At which biaxial strain in the (001) plane does the density of Cd5HgS6 (Cm) come to 5.201 g/cm³? The answer is found by calculations with Stillinger-Weber in LAMMPS. A deviation of up to 0.006 g/cm³ is accepted. Runs are possible only at the following settings: 0, +0.5, +1 and +1.5 %.

A first calculation is made at 0 %. It returns 5.311 g/cm³. The current value is too high. It is known that stretching a crystal usually lowers its density. The search therefore moves to +0.5 %, which gives 5.273 g/cm³. The last two results define a straight line. This line meets the target at about +1.45 %. The next run uses the nearest setting, +1.5 %, and gives 5.198 g/cm³. The target of 5.201 g/cm³ is reached within the tolerance. The search stops after three runs.

Each run of the workflow has one row in the table below. The rows keep the order of the runs.

| strain (%) | density (g/cm³) |
|---|---|
| 0 | 5.311 |
| 0.5 | 5.273 |
| 1.5 | 5.198 |